Which pressure yields a volume per atom of 24.9 Å³ (within 0.1 Å³) for ZnCdAsCl (R3m)? We answer with PBEsol calculations in GPAW. Only 0, 0.5, 1, 1.5 and 2 GPa are available as settings for the runs.

The first run, at 0 GPa, gives 25.4 Å³. The current result is too high. We use the fact that pressure lowers the volume per atom and choose 1 GPa as the next setting. This run gives 24.6 Å³. The linear estimate from the last two runs points to about 0.63 GPa. We run at 0.5 GPa, the closest available setting, and obtain 24.9 Å³. We accept this result, since it falls within the tolerance around the target 24.9 Å³. The search ends after three runs.